# The biaxial strain in the (0001) plane at which ZnHgTeSe (R3m) reaches a target mean nearest-neighbour distance

At which biaxial strain in the (0001) plane does the mean nearest-neighbour distance of ZnHgTeSe (R3m) come to 2.605 Å, within 0.001 Å? Calculations with PBE in the unnamed plane-wave code are used to answer this. Calculations are available only at the following settings: -1.2, 0, +1.2 and +2.4 %.

At +1.2 %, the first run yields 2.595 Å. It is known that stretching a crystal usually moves its atoms apart. With the current value too low, the next run therefore uses +2.4 % and returns 2.605 Å. That is close enough to 2.605 Å, and no further runs are made. In total two runs were needed.